## Searching crystals that contain aluminium for a target minimum direct gap

This search asks which of 11 crystals that contain aluminium has a minimum direct gap of 2.521 eV to within 0.200 eV. Candidates are calculated one by one with r2SCAN+D4, using the unnamed plane-wave code.

Earlier calculations give the formation energy for every candidate, as listed here.

| candidate | formation energy (eV/atom) |
|---|---|
| Al4Se3S (P3m1) | −0.874 |
| Al2InAsP2 (Cm) | −0.579 |
| AlAuS2 (P6_3/mmc) | −0.918 |
| AlCl3 (C2/m) | −1.835 |
| Al4SbAs2P (R3m) | −0.503 |
| LiAlO2 (R-3m) | −3.012 |
| NaAlO2 (R-3m) | −2.823 |
| Al2In3P5 (I-4m2) | −0.496 |
| AlAgSiS4 (I-4) | −0.903 |
| Al2Ga2SiO8 (C2/m) | −2.747 |
| Al2GaSbAs2 (P3m1) | −0.392 |

For crystals that contain aluminium, earlier results suggest that as the formation energy rises, the minimum direct gap tends to fall. That helps in choosing which candidate to try.

1. Our first choice is NaAlO2, with a result of 5.997 eV.
2. We need a lower value, so we choose AlAuS2 with its higher formation energy of −0.918 eV/atom. It gives 2.202 eV.
3. We need a higher value, so we choose AlCl3 with its lower formation energy of −1.835 eV/atom. It gives 5.940 eV.

We did not find the crystal we were looking for. The results and the guiding rule narrow the formation energy down to the range from −1.835 eV/atom to −0.918 eV/atom, yet no untried candidate on our list sits inside it. Of everything computed, AlAuS2's value of 2.202 eV came closest.